**The in-plane stress of HfSiO4 (P-6m2) as a function of biaxial strain in the (10-10) plane**

We ask at which biaxial strain in the (10-10) plane the in-plane stress of HfSiO4 (P-6m2) reaches -1.037 GPa, within 0.200 GPa, and answer with PBEsol calculations in CP2K 2026.2. Runs are available at -2, -1, +1 and +2 % and at no other setting.

The search begins at -2 %, which gives -2.075 GPa. With the value too low, the study turns to the side that the physics favours, because more stretching needs more tensile stress. It runs -1 % and obtains -0.994 GPa. That meets the target of -1.037 GPa within the tolerance, and the search stops after two runs.